This search determines the pressure that brings the volume per atom of HfNb5CN5 (P3m1) to 10.608 Å³ (tolerance 0.020 Å³). Each run is a PBEsol calculation in VASP. Runs are available only at 0, 4, 8 and 12 GPa.

We begin at 0 GPa and obtain 10.732 Å³.
The last result is too high. Given that pressure lowers the volume per atom, the search continues with 4 GPa. The result there is 10.603 Å³.
This meets the target of 10.608 Å³ within the allowed deviation. No further runs are needed.